Which of the films that contain copper has the wanted minimum direct gap

Here we look for a crystal among 8 films that contain copper with a minimum direct gap of 2.154 eV, within 0.040 eV, calculating the minimum direct gap with HSE06 in the unnamed code candidate by candidate.

The table below lists the mean nearest-neighbour distance of each candidate, taken from earlier calculations.

```
candidate        crystal structure    film  mean nearest-neighbour distance (Å)
SrCu2SiS4(100)               I-42m   9.2 Å                               2.2823
AlCu2BS4(100)                  I-4   7.6 Å                               2.0262
CaCu2S2(11-20)               P-3m1   7.7 Å                               2.3961
HfCu2Se3(110)                 C2/m   7.5 Å                               2.3927
CuScO2(11-20)                 R-3m   8.0 Å                               1.8822
Al2CuAgTe4(100)              I-42m   6.1 Å                               2.5251
Cu2SiS3(100)                Cmc2_1   5.4 Å                               2.1591
Mg2InCuS4(100)               I-42m  11.2 Å                               2.3926
```

The choice here is guided by earlier results for films that contain copper, where a larger mean nearest-neighbour distance has mostly come with a smaller minimum direct gap.

Starting with SrCu2SiS4(100), the calculation gives 2.520 eV. Since the result is above the target, a crystal with a larger mean nearest-neighbour distance comes next. HfCu2Se3(110), at 2.3927 Å, gives 2.135 eV. This crystal is within the tolerance, and the search is complete.